# Which of the crystals of space group Imm2 has the minimum optical phonon frequency we need

To find a crystal with a minimum optical phonon frequency of 52 cm⁻¹ (within 3 cm⁻¹) among 10 crystals of space group Imm2, I ran PET-OMAD-S calculations in UPET, one candidate after another. Here are the bulk moduli of the candidates, as known from previous calculations:

| candidate | bulk modulus (GPa) |
|---|---|
| Al3AsP2 | 78 |
| ZnCdHgSe3 | 54 |
| Si8GeC | 99 |
| In3Sb2P | 47 |
| Al2InSb2As | 51 |
| Al3SbAs2 | 61 |
| Hf4NbC3N2 | 249 |
| Ta2Nb4AsP5 | 181 |
| Zn2HgSeS2 | 65 |
| AlCuPt | 173 |

Earlier results for crystals of space group Imm2 show that those with a higher bulk modulus mostly have a higher minimum optical phonon frequency, and I used that to guide the choice.

1. The first candidate was Ta2Nb4AsP5, with a minimum optical phonon frequency of 57 cm⁻¹.
2. Too high, so I moved to a crystal with a lower bulk modulus, namely Si8GeC (99 GPa), which gave 91 cm⁻¹.
3. The result for Si8GeC moved away from the target, against the rule of thumb, so the bulk modulus is clearly not all that counts. Since the result is above the target, I picked Al2InSb2As, whose bulk modulus is lower, at 51 GPa. It came out at 51 cm⁻¹.

So this is the crystal in question, and the search ended after three runs.